This search looks for the biaxial strain in the (0001) plane at which Hf3TiNb2N6 (P-3m1) reaches a density of 10.585 g/cm³, within 0.010 g/cm³. I ran the calculations with r2SCAN in VASP 6.6.1. My runs are restricted to a fixed set of settings, namely -0.75, 0, +0.75 and +1.5 %.

I began with a run at -0.75 %, which gave 10.858 g/cm³. So far the result is too high. It is known that stretching a crystal usually lowers its density. On that basis I continued with +0.75 %, which gave 10.678 g/cm³. The linear estimate from the two latest runs is +1.53 %. Taking the nearest setting, +1.5 %, I obtained 10.590 g/cm³. The result lies within the tolerance of the target, so no further runs are needed.